## Matching a target band gap within crystals of three elements

Using PBEsol+U in Quantum ESPRESSO 7.5, the band gap was computed candidate by candidate to find, among 11 crystals of three elements, one at 1.24 eV within 0.10 eV. The volume per atom of each candidate, known from earlier calculations, is listed below.

```json
[
  {"candidate": "MgZn2O3", "structure": "P-3m1", "volume per atom (Å³)": 9.6},
  {"candidate": "Zr3TiO8", "structure": "P-43m", "volume per atom (Å³)": 10.7},
  {"candidate": "GaCuO2", "structure": "R-3m", "volume per atom (Å³)": 11.1},
  {"candidate": "TiSiO4", "structure": "F-43m", "volume per atom (Å³)": 20.6},
  {"candidate": "ZnCdO2", "structure": "Cmmm", "volume per atom (Å³)": 14.6},
  {"candidate": "ZnHg3Te4", "structure": "Amm2", "volume per atom (Å³)": 33.1},
  {"candidate": "Zn3HgSe4", "structure": "P-4m2", "volume per atom (Å³)": 23.9},
  {"candidate": "InCuO2", "structure": "P6_3/mmc", "volume per atom (Å³)": 13.7},
  {"candidate": "InCuO2", "structure": "R-3m", "volume per atom (Å³)": 13.7},
  {"candidate": "ZnHgSe2", "structure": "P3m1", "volume per atom (Å³)": 25.6},
  {"candidate": "BaTiO3", "structure": "P3m1", "volume per atom (Å³)": 13.7}
]
```

The selection relied on a trend observed earlier for crystals of three elements: where the volume per atom was larger, the band gap was mostly smaller.

The calculation for MgZn2O3, the first candidate, yielded 2.22 eV. This result was too high, so a crystal with a larger volume per atom was taken next: InCuO2 (P6_3/mmc), with 13.7 Å³, gave 0.65 eV. From a straight line through the two latest results, the target was expected near a volume per atom of 12.2 Å³. We therefore calculated GaCuO2, with 11.1 Å³, and obtained 1.30 eV. The result met the target of 1.24 eV within the tolerance, and this crystal was taken as the one sought.